A survey of crystals of space group Cmmm in pursuit of a target formation energy

The task is to find, among 10 crystals of space group Cmmm, one whose formation energy equals −2.5352 eV/atom to within 0.1000 eV/atom. Candidates are calculated one after another with PBE, using VASP 6.6.1.

Earlier calculations provide the mean nearest-neighbour distance of each candidate, as listed below.

```
candidate   mean nearest-neighbour distance (Å)
HfTiS2O2                                   2.19
MnCrS4                                     2.31
Ta2Se5                                     2.52
HfSnO4                                     2.09
Ta2O5                                      1.95
VWO4                                       1.97
HfGeO4                                     1.96
BaSr2Ru3O9                                 2.15
TiTa                                       2.84
Fe6Co5Ni                                   2.46
```

In crystals of space group Cmmm, as earlier calculations show, a larger mean nearest-neighbour distance mostly coincides with a higher formation energy. The search takes this tendency as its guide.

The first calculation, for Ta2O5, yields −2.8538 eV/atom. Too low, then. Moving to a larger mean nearest-neighbour distance leads to HfSnO4 (2.09 Å), for which the calculation returns −2.5914 eV/atom. This crystal fulfils the requirement, and no further candidates need to be examined.